A screen of crystals of 5 elements for a chosen volume per atom

The goal is a volume per atom of 21.1 Å³, within 0.7 Å³, among 9 crystals of 5 elements. Each candidate is calculated in turn, using PBEsol in VASP. For guidance, the known mean atomic mass of every candidate is listed here.

\begin{tabular}{lrr}
\hline
candidate & structure & mean atomic mass (u) \\
\hline
Hf3Ru3BiAsP & P-6 & 128 \\
HgSn2PbTe3Se & Amm2 & 138 \\
Sc2V2AlGaAs2 & P2\_1 & 55 \\
HfSiGeSnO8 & Pm & 44 \\
GaIn2SbAsP & Pm & 88 \\
Mg4Sc2NbVSb4 & C222 & 68 \\
Cu4Hg2GeSnSe8 & Amm2 & 92 \\
Ca3LaTaAl3O12 & Amm2 & 36 \\
CaLiGeHO4 & P2\_1 & 23 \\
\hline
\end{tabular}

Earlier results for crystals of 5 elements show that those with a higher mean atomic mass mostly have a larger volume per atom. This guides the choice of candidates.

A first run on CaLiGeHO4 yields 11.3 Å³.

Since the result falls short, the next pick has a higher mean atomic mass: Mg4Sc2NbVSb4 at 68 u, yielding 20.9 Å³.

Here the search ends, since this is the crystal that was looked for.